The density of HfTi2O5 (Cm) is to be brought to 6.35 g/cm³, within 0.02 g/cm³, by a suitable choice of biaxial strain in the (001) plane. The calculations use r2SCAN in the unnamed code. Calculations can be run only at the settings -2.4, -1.2, 0, +1.2 and +2.4 %, so the answer has to be taken from among these values.

A first run is made at 0 %. It gives 6.25 g/cm³. It is known that stretching a crystal usually lowers its density. As the value obtained so far is too low, the search moves to -1.2 %, and the result there is 6.35 g/cm³. This is within the tolerance of the target, so the search ends after two runs.